### Going through crystals that contain gallium for one with the wanted band gap

Which of these 12 crystals that contain gallium has a band gap of 4.4 eV, give or take 0.1 eV? We work through them one by one with HSE06 runs in the unnamed code. Structures come from an earlier relaxation with r2SCAN.

We already have the mean atomic mass for all candidates, listed here:

| candidate | structure | mean atomic mass (u) |
|---|---|---|
| Ga2InAs2P | P3m1 | 73 |
| Sc4Ga3N7 | C2/m | 35 |
| Al4Ga2As3P2N | Cm | 46 |
| AlGa2In2N5 | I-4m2 | 47 |
| AlGa3InP5 | R3m | 51 |
| AlGaBiAs | P3m1 | 95 |
| Sc3Al3Ga2Pt | P-62m | 61 |
| GaSe | zinc blende | 74 |
| AlGa2InSb4 | P3m1 | 96 |
| ZnGa2O4 | spinel | 38 |
| GaInP2 | Cm | 62 |
| AlGa2AsN2 | P3m1 | 45 |

Earlier results for crystals that contain gallium show that those with a higher mean atomic mass mostly have a smaller band gap, which helps pick the next candidate.

1. Starting with AlGaBiAs: 0.0 eV.
2. Too low, so we chose ZnGa2O4, with a lower mean atomic mass of 38 u. It gives 4.4 eV.

That matches 4.4 eV within the tolerance, so this is our crystal.